The film height of ScSbTeSeS (single layer) was to be brought to 6.82 Å, within 0.01 Å, by choosing the biaxial strain in its plane. Each run used PBE in VASP. Runs were possible only at -1, 0, +1 and +2 %.

The search started at 0 %, which gave 6.84 Å. The value was above the target. With a single run the direction was unknown, so a second run followed at +1 %, giving 6.77 Å. The target, 6.82 Å, was bracketed by 0 % and +1 % but not reached within the tolerance by either. Of the two, 0 % was closer and gave 6.84 Å. On a straight line between the results, the target fell at about +0.3 %.